Screening crystals that contain silver by maximum zone-centre phonon frequency without LO shift

Among 10 crystals that contain silver, we look for one with a maximum zone-centre phonon frequency without LO shift of 837.8 cm⁻¹ within 30.0 cm⁻¹, calculating the maximum zone-centre phonon frequency without LO shift with r2SCAN in VASP for one candidate at a time. Previous calculations already determine the mean nearest-neighbour distance for every candidate, which the table summarises.

```json
[
  {"candidate": "Ag3AsO4", "structure": "P-43n", "mean nearest-neighbour distance (Å)": 1.959},
  {"candidate": "InAg3", "structure": "P-3m1", "mean nearest-neighbour distance (Å)": 2.902},
  {"candidate": "Ag3NO4", "structure": "P-43n", "mean nearest-neighbour distance (Å)": 1.755},
  {"candidate": "CuAg2Sn", "structure": "Heusler", "mean nearest-neighbour distance (Å)": 2.832},
  {"candidate": "LaAg2", "structure": "P6/mmm", "mean nearest-neighbour distance (Å)": 2.959},
  {"candidate": "GaInAg2S4", "structure": "I-4", "mean nearest-neighbour distance (Å)": 2.379},
  {"candidate": "Ca3Ag3SbP2", "structure": "P-6", "mean nearest-neighbour distance (Å)": 2.813},
  {"candidate": "CuAgPdSb", "structure": "F-43m", "mean nearest-neighbour distance (Å)": 2.795},
  {"candidate": "InAgAsCl", "structure": "P3m1", "mean nearest-neighbour distance (Å)": 2.554},
  {"candidate": "TlAgTe", "structure": "Pnma", "mean nearest-neighbour distance (Å)": 2.997}
]
```

Among crystals that contain silver, a larger mean nearest-neighbour distance mostly goes with a lower maximum zone-centre phonon frequency without LO shift, according to earlier results. The search uses this to pick the next candidate. The first candidate is Ag3AsO4, and its maximum zone-centre phonon frequency without LO shift comes out as 781.3 cm⁻¹. The value falls short of the target, so we move to Ag3NO4, whose mean nearest-neighbour distance of 1.755 Å is smaller. It gives 850.0 cm⁻¹. The value lies within the tolerance, so this is the crystal in question and no further candidates need checking.